The biaxial strain in its plane at which the mean nearest-neighbour distance of HfPt3Se8 (single layer) reaches 2.5757 Å within 0.0007 Å is sought. It is determined by GFN1-xTB calculations with tblite 0.8.0. Only 0, +0.8, +1.6 and +2.4 % are supported as settings for new runs.

A first run is made at 0 %, giving 2.5668 Å. It is known that stretching a crystal usually moves its atoms apart. With the current value too low, +1.6 % was therefore chosen next, and 2.5758 Å was obtained. Since the target is reached within the tolerance, the search is complete.